## Adjusting the share of O replaced by P to obtain a chosen gap between filled and empty levels for SnO2 (rutile)

Using the unnamed code with r2SCAN+D3(BJ)-ATM, runs at several settings were made to find the share of O replaced by P at which the gap between filled and empty levels of SnO2 (rutile) is 0.95 eV, within 0.08 eV. Only the settings 0, 3.12, 6.25 and 12.5 % were available for the runs.

Starting at 6.25 %, the calculation returns 0.75 eV. The result is below the target, but with only one run it is not clear in which direction to change the setting, so I ran a second calculation at 12.5 %, giving 0.00 eV. According to a straight line through the last two points, the target lies at about 4.6 %. The nearest setting that can be used is 3.12 %, which gives 0.95 eV. This value is sufficiently close to the target, and so no further runs were needed.